### On the pressure required for a prescribed density of In2Cu2TeS3 (C2)

We determine the pressure at which the density of In2Cu2TeS3 (C2) reaches 5.31 g/cm³ to within 0.01 g/cm³, using MACE-MPA-0+D3(BJ) calculations performed with MACE 0.3.16. The available runs are restricted to settings of 0, 1, 2, 3 and 4 GPa.

The first run, at 2 GPa, gives 5.39 g/cm³.

The current value is too high. As pressure raises the density, the appropriate next setting is 1 GPa, for which the calculation returned 5.31 g/cm³. This value lies within the tolerance, and the search therefore ends after two runs.